### The mean nearest-neighbour distance of crystals that contain oxygen and the search for a target value

This search looked for a crystal among 11 crystals that contain oxygen with a mean nearest-neighbour distance of 1.891 Å, within 0.040 Å. The mean nearest-neighbour distance was computed one candidate at a time, with r2SCAN+D3(BJ) in VASP 6.6.1.

The following table lists the candidates with their mean atomic mass, which did not need to be calculated.

```
candidate   structure  mean atomic mass (u)
MoO2         I4_1/amd                 42.65
Li2TeO3          Cmm2                 31.58
Al2O3            C2/m                 20.39
TeH2O4     P2_12_12_1                 27.66
Bi2Te2O        P4/nmm                137.83
Si3GeO8         I-42m                 23.74
ZnO          wurtzite                 40.69
Sr2FeClO3      P4/nmm                 44.93
ZnGa2GeO6       P-6m2                 37.34
H3C4S2NO          P-1                 13.20
H2O            Cmc2_1                  6.00
```

For crystals that contain oxygen, earlier results had shown that a higher mean atomic mass mostly went with a larger mean nearest-neighbour distance. The next candidate was chosen with this in mind. For the first candidate, ZnO, the mean nearest-neighbour distance was 1.968 Å. This was too high, so a crystal with a lower mean atomic mass was chosen next: Li2TeO3, whose mean atomic mass was 31.58 u. It gave 1.896 Å. Since this was close enough to 1.891 Å, this crystal was the one looked for and the search ended after two runs.